Which of 12 crystals of space group Pm has a volume per atom of 14.489 Å³, within 0.300 Å³? The candidates are calculated one by one with SevenNet-l3i5 in SevenNet. The following table gives the mean atomic mass of every candidate, which is known in advance.

| candidate | mean atomic mass (u) |
|---|---|
| ZrTi3Si4 | 43.40 |
| Fe3CoB4 | 33.71 |
| YSc4In3N8 | 45.33 |
| Ni3PtGe4 | 82.71 |
| AlIn3N4 | 53.43 |
| Ta2Nb4HgSn | 131.60 |
| PdPtSiGe | 100.55 |
| Ni6Pd2Si3Ge | 60.16 |
| PdPt2RuSi4 | 88.75 |
| Ga3In3Te5Se | 105.88 |
| TaWMo2As2P2 | 96.06 |
| Li2Zn2GaSb | 56.02 |

In earlier results for crystals of space group Pm, the mean atomic mass and the volume per atom mostly rise together: a higher mean atomic mass goes with a larger volume per atom. This is used to select candidates.

Starting with PdPtSiGe, the calculation gives a volume per atom of 16.081 Å³. This is too high, so a crystal with a lower mean atomic mass is taken next: PdPt2RuSi4, whose mean atomic mass is 88.75 u. It gives 15.033 Å³. A straight line through the last two results puts the target at a mean atomic mass of about 82.62 u. Of the remaining candidates, Ni3PtGe4 comes nearest (82.71 u), and it gives 14.457 Å³. The result matches the target of 14.489 Å³, so this is the crystal that was looked for.